## Selection by Young's modulus within a set of crystals that contain silicon

The question is which of 15 crystals that contain silicon has a Young's modulus of 87.86 GPa, within 10.00 GPa. The Young's modulus is calculated one candidate at a time with PET-OMat-S in UPET 0.3.1. The volume per atom of each candidate is known from earlier calculations. The values are listed below.

| candidate | structure | volume per atom (Å³) |
|---|---|---|
| Co3RuSi8 | R-3m | 13.4 |
| SiGe2Sn3C2 | Cmm2 | 20.5 |
| Pd4Pt2Si3 | Amm2 | 14.6 |
| Si2SnC5 | Cm | 10.9 |
| CoPt7Si8 | Pm | 14.9 |
| VCo2WSi2 | Pmc2_1 | 12.3 |
| SiGePb | C2/m | 27.9 |
| W2SiN | P4/mmm | 13.2 |
| HfSiO4 | F-43m | 23.3 |
| Sr4Al3GaSi4H4 | P3m1 | 19.1 |
| W2MoSi4Ge2 | C2/m | 14.2 |
| NbCoSi | P-62m | 13.6 |
| Pd7IrSi6Ge2 | Pm | 15.4 |
| Ni7PtSi8 | Cm | 12.6 |
| Si9Ge | I-4 | 20.7 |

Within crystals that contain silicon, the volumes per atom and Young's moduli from earlier results mostly move in opposite directions. A larger volume per atom thus points to a lower Young's modulus. This guides which candidate is tried next.

The search begins with Ni7PtSi8, which gives a Young's modulus of 166.50 GPa.

The value is above the target. The next candidate needs a larger volume per atom. Sr4Al3GaSi4H4 has 19.1 Å³ and gives 98.79 GPa.

From a linear estimate through the last two points, the target lies at a volume per atom of about 20.1 Å³. SiGe2Sn3C2, at 20.5 Å³, comes closest and returns 46.26 GPa.

After three runs, the screening stops without a suitable crystal. The wanted volume per atom should lie between 19.1 Å³ and 20.5 Å³, given the results and the rule that guided the search. No candidate left to try falls inside this window. The nearest value came from Sr4Al3GaSi4H4, with 98.79 GPa.